GeBi2Te4 (R3m): setting the in-plane stress by biaxial strain in the (0001) plane

We want to know at what biaxial strain in the (0001) plane the in-plane stress of GeBi2Te4 (R3m) comes to -2.1 GPa, give or take 0.2 GPa. To find out, we run optB88-vdW in CP2K. Calculations are limited to this set: -3, -1.5, +1.5 and +3 %.

At +3 %, our first calculation gives 1.6 GPa.

We know that more stretching needs more tensile stress. With the current value too high, that points towards +1.5 %, and the run there gives 0.9 GPa.

We moved in the right direction but are not there yet. The next run, further on at -1.5 %, gives -0.9 GPa.

Drawing a straight line through the last two results, the target lies near -3.5 %. The nearest available setting, -3 %, gives -2.0 GPa.

That falls within the tolerance, so the search is finished.